The task is to find which of 14 crystals of space group I-4 has a Debye temperature of 497 K, to within 10 K. The Debye temperature is calculated for one candidate at a time with PBEsol in GPAW. The mean nearest-neighbour distance of each candidate is known from earlier calculations and is listed below.

```
candidate,mean nearest-neighbour distance (Å)
MgZn4S5,2.33
Be2GeSnP4,2.23
Li2ZnSiS4,2.24
Mg2SiPbP4,2.37
Zn2GeSnAs4,2.46
BAsO4,1.51
YTaSiGeO8,1.80
AlGa4As5,2.46
InTlTe5,2.86
Ga4InAs5,2.48
MgCdSi2As4,2.43
Ga2CuAgSe4,2.44
LiGa2AgSe4,2.46
Cd2SiGeAs4,2.44
```

The selection draws on earlier results for crystals of space group I-4, in which a larger mean nearest-neighbour distance has mostly been accompanied by a lower Debye temperature.

1. The first candidate is Cd2SiGeAs4, with a Debye temperature of 276 K.
2. The value falls short of the target. We therefore moved to BAsO4, whose mean nearest-neighbour distance is smaller at 1.51 Å, and obtained 493 K.

That identifies the crystal sought. The search is complete after two runs.